At which biaxial strain in the (001) plane does the strain normal to the plane of BeNi (CsCl type) reach 2.9 %, within 0.2 %? We answer this with PBE calculations in GPAW. Runs can be performed at -1.6, -0.8, +0.8 and +1.6 %, but not at any intermediate setting.

At +0.8 %, the first result is -1.0 %.
So far the value is too low. We know that a crystal that is stretched in a plane usually gets thinner across it, so the search continues with -0.8 % and obtains 1.3 %.
A linear estimate from the last two results points to about -1.91 %, so we run at -1.6 % and obtain 2.8 %.
This matches the target of 2.9 % within the tolerance, so the search ends.